We searched for the share of Nb replaced by W at which NbAsP (C2/m) had a distance to the site's neighbours of 2.6890 Å, allowing a deviation of 0.0020 Å. All runs used PBE in GPAW 26.7.0. We could only run calculations at 0, 8.33, 16.67 and 25 %, so we limited the search to these settings.

As a starting point we chose 8.33 %. The result was 2.6568 Å. The result was too low. With only one point we could not know which way to go, so a second run at 16.67 % followed. It gave 2.6522 Å. The change went against us, so we tried 0 % on the opposite side. It gave 2.6899 Å. This was within the tolerance, so the search stopped here.